Using PBEsol in GPAW 26.7.0, we look for the share of Si replaced by Ge that brings the net spin moment per atom of MnSi (P2_13) to 0.493 μB, within 0.004 μB. Any answer must be taken from the settings that can actually be run, which are 0, 25, 50, 75 and 100 %.

The first run, at 75 %, gives 0.502 μB. Too high, then, and with one run there is no telling which direction helps. A run at 100 % follows and yields 0.903 μB. The direction was wrong. A run on the other side, at 25 %, gives 0.477 μB. With the target bracketed by the runs at 25 % and 75 %, a run at 50 % in between follows. It gives 0.492 μB. That is close enough to the target of 0.493 μB, and the search stops after four runs.